This section identifies which of 10 crystals that contain phosphorus has a minimum optical phonon frequency of 28.73 cm⁻¹, within 1.00 cm⁻¹. The minimum optical phonon frequency is calculated for one candidate at a time with PET-MAD-S 1.6 in UPET 0.3.1. Already known for all candidates is the mean atomic mass, shown in the table below.

```
candidate,mean atomic mass (u)
GaInSbP (R3m),84.3
AlIn2SbP2 (P-3m1),73.4
Al3Ga2As4P (I-4m2),55.1
RbTi2PC (P4mm),44.8
Cs2Rb2PI (R-3m),99.1
Al4InAs3P2 (R3m),50.9
Hf3P2S3 (P-62m),86.7
AlGaTlP3 (Imm2),65.7
Al5Sb2As2P (Cm),55.9
P3Se2S (P-3m1),47.2
```

In earlier work on crystals that contain phosphorus, crystals with a higher mean atomic mass were mostly found to have a lower minimum optical phonon frequency. The search uses this tendency to select candidates.

P3Se2S is taken first and gives 89.18 cm⁻¹. The value lies above the target. The search therefore moves to Cs2Rb2PI, with a higher mean atomic mass of 99.1 u, and obtains 28.37 cm⁻¹. This crystal is therefore the one sought, and the search ends.